**Search among crystals of space group P-6 that contain nitrogen for a target elastic constant C44**

The task is to find which of 9 crystals of space group P-6 that contain nitrogen has an elastic constant C44 of 107.95 GPa, to within 3.00 GPa. The elastic constant C44 is calculated for one candidate at a time with SevenNet-l3i5 in SevenNet 0.13.0.

Values of mean nearest-neighbour distance from earlier calculations are available for all candidates and are given here.

| candidate | mean nearest-neighbour distance (Å) |
|---|---|
| Ge3Sn3N8 | 1.9147 |
| NbAlN2 | 2.0264 |
| ZrWN2 | 2.1485 |
| ZrNbN2 | 2.1769 |
| Ta2NbN3 | 2.0932 |
| Na3Ga2In3N6 | 2.0504 |
| Na3Ga2Tl3N6 | 2.0717 |
| NbMoN2 | 2.0411 |
| ZrTaN2 | 2.1826 |

For crystals of space group P-6 that contain nitrogen, previous results indicate that the elastic constant C44 is mostly higher where the mean nearest-neighbour distance is larger. The choice of the next candidate follows this trend.

1. Na3Ga2In3N6 was calculated first and gives 31.74 GPa.
2. This is below the target, so a crystal with a larger mean nearest-neighbour distance was chosen next: ZrTaN2, whose mean nearest-neighbour distance is 2.1826 Å. It gives 107.50 GPa.

That matches the target of 107.95 GPa, so this is the crystal being looked for.